Search over pressure for MgTiO3 (P4mm), target density 3.44 g/cm³ within 0.02 g/cm³, using r2SCAN in VASP 6.6.1. Settings other than 0, 2.5, 5 and 10 GPa cannot be run.

At 0 GPa the result is 3.22 g/cm³. Because pressure raises the density and the current value is too low, 2.5 GPa is tried next. It gives 3.33 g/cm³. The last two points, joined by a straight line, give about 5.0 GPa. Closest available is 5 GPa, giving 3.43 g/cm³. This lies within tolerance. No further runs are needed.

The runs described above are listed below in the order they were made.

| pressure (GPa) | density (g/cm³) |
|---|---|
| 0 | 3.22 |
| 2.5 | 3.33 |
| 5 | 3.43 |